Which biaxial strain in the (001) plane gives the wanted mean nearest-neighbour distance for AlGaIn2O6 (Cm)

The question was which biaxial strain in the (001) plane brings the mean nearest-neighbour distance of AlGaIn2O6 (Cm) to 1.977 Å, give or take 0.001 Å. I answered it with MACE-MPA-0 runs in MACE 0.3.16. Keep in mind that the settings are limited to 0, +1.5, +3 and +4.5 %.

The starting point was 0 %, which gave 1.956 Å. The value is too low. From physics, stretching a crystal usually moves its atoms apart. So the next run uses +3 %. The result is 1.972 Å.

A straight line through the last two runs reaches the target at about +3.9 %. The nearest available setting is +4.5 %. It gave 1.977 Å. This lies within the tolerance of the target. The search took three runs.

Below is each run I described, in the same order.

| strain (%) | mean nearest-neighbour distance (Å) |
|---|---|
| 0 | 1.956 |
| 3 | 1.972 |
| 4.5 | 1.977 |